**Zr3HfS8 (I-42m): finding the pressure that gives a chosen lattice parameter a**

For Zr3HfS8 (I-42m), the lattice parameter a depends on the pressure. Runs with PBE in the unnamed plane-wave code are used to find where it equals 6.2203 Å, within 0.0020 Å. The available runs are limited to 0, 0.5, 1 and 1.5 GPa.

The search starts at 0 GPa, where the value is 6.2464 Å. At this stage the value is too high. Because pressure usually shortens the lattice parameters, the search moves to 0.5 GPa. The result is 6.2361 Å. A straight line through the last two runs reaches the target at about 1.27 GPa. The nearest available setting is 1.5 GPa, and it gives 6.2160 Å. The results at 0.5 GPa and 1.5 GPa bracket the target. A run at 1 GPa, which lies between them, yields 6.2259 Å. The settings 1 GPa and 1.5 GPa are neighbours in the list of those available. The target of 6.2203 Å lies between their results. Neither result falls within the tolerance. The closer of the two is 1.5 GPa, with 6.2160 Å. A straight line between the two results reaches the target at about 1.28 GPa.

The following table gathers the runs just described. Their order is the order of execution.

```
pressure (GPa)   a (Å)
0               6.2464
0.5             6.2361
1.5             6.2160
1               6.2259
```